Which biaxial strain in the (001) plane gives LiCl (rock salt) an in-plane stress of 1.102 GPa, within 0.100 GPa? To find out, we calculate the in-plane stress with PBE in CP2K 2026.2 at several settings. The choice is restricted to -2, -1, +1 and +2 %, since these are the only settings at which a run can be made.

At −1 %, the starting point, the result is −0.651 GPa.

So far the value is too low. Physics gives a clear hint here: more stretching needs more tensile stress. Following that hint, we move to +2 % and obtain 1.047 GPa.

The search is finished, since this value is close enough to 1.102 GPa. It took two runs.